Using PBEsol in SIESTA 5.4.2, I calculate the effective hole mass of 12 crystals of space group Pm one at a time until one gives 0.361 mₑ within 0.060 mₑ. Before these calculations, the structures were relaxed with r2SCAN. Earlier calculations provide the band gap for each candidate, as follows.

| candidate | band gap (eV) |
|---|---|
| Ta3VO10 | 1.4 |
| Al6As5P | 1.3 |
| Cs3RbPb4Br12 | 2.8 |
| Zn3Cd3Te4SeS | 0.3 |
| Sc3AlN4 | 0.9 |
| Zn3Cd3Te4Se2 | 0.4 |
| Al6Sb3As2P | 0.6 |
| Al6Sb2As3P | 0.7 |
| Al6Sb4AsP | 0.6 |
| Cd2Ag4GeSnS8 | 0.5 |
| ZnGa2In2CdO8 | 0.9 |
| MgZnCd2Te4 | 1.0 |

In earlier results for crystals of space group Pm, the effective hole mass mostly rises with the band gap, so a larger band gap points to a larger effective hole mass. I picked candidates on that basis.

Starting with Al6Sb2As3P, I obtain an effective hole mass of 0.230 mₑ.

To bring the value up, I pick Sc3AlN4, with a larger band gap (0.9 eV), and get 0.394 mₑ.

This crystal meets the target of 0.361 mₑ, which ends the search.